Which of 8 crystals that contain lanthanum has a maximum zone-centre phonon frequency without LO shift of 755 cm⁻¹, within 10 cm⁻¹? The maximum zone-centre phonon frequency without LO shift was calculated for one candidate at a time with RPBE in SIESTA. The following table lists the mean nearest-neighbour distance of each candidate, taken from earlier calculations.

| candidate | structure | mean nearest-neighbour distance (Å) |
|---|---|---|
| Ba2LaNbO6 | Fm-3m | 2.2806 |
| LaAl4 | I4/mmm | 2.7710 |
| La2SO2 | P-3m1 | 2.5728 |
| Cs2LaTlCl6 | Fm-3m | 3.1109 |
| LaSc3O6 | R3 | 2.1234 |
| LiLa2Rh2 | P4/mbm | 2.9581 |
| LaP | rock salt | 3.0533 |
| CsLaNF | R3m | 2.7217 |

For crystals that contain lanthanum, earlier results indicate that the maximum zone-centre phonon frequency without LO shift is mostly lower where the mean nearest-neighbour distance is larger. The choice of candidates follows this tendency. The search begins with LaAl4, which gives 367 cm⁻¹. The value lies below the target. Ba2LaNbO6, whose mean nearest-neighbour distance is smaller at 2.2806 Å, is therefore calculated next and gives 757 cm⁻¹. This is the crystal that was looked for, and the search concludes after two runs.